## Selecting a crystal by its elastic constant C13 from among crystals of space group P6/mmm

Which of 9 crystals of space group P6/mmm has an elastic constant C13 of 34 GPa, within 5 GPa? The elastic constant C13 is calculated for one candidate at a time, with PBE in the unnamed code. The mean nearest-neighbour distance of each candidate is known from earlier calculations and is listed in the following table.

| candidate | mean nearest-neighbour distance (Å) |
|---|---|
| CaCu5 | 2.5815 |
| LiCdC12 | 1.7043 |
| Co6MoSi6 | 2.3629 |
| CaPd5 | 2.7556 |
| LiZnC12 | 1.7003 |
| LiHgC12 | 1.7047 |
| LaLuRh6B4 | 2.3622 |
| LaAg3Si2 | 2.7692 |
| MoO3 | 1.9095 |

For crystals of space group P6/mmm, earlier results indicate that a larger mean nearest-neighbour distance mostly goes with a higher elastic constant C13, and the choice of candidates is guided by this.

The first candidate is LiCdC12, and its elastic constant C13 comes out as 0 GPa. The result falls short of the target. The next candidate therefore has a larger mean nearest-neighbour distance: MoO3 (1.9095 Å), which gives 33 GPa. Since this is within the tolerance, this crystal is the one that was looked for.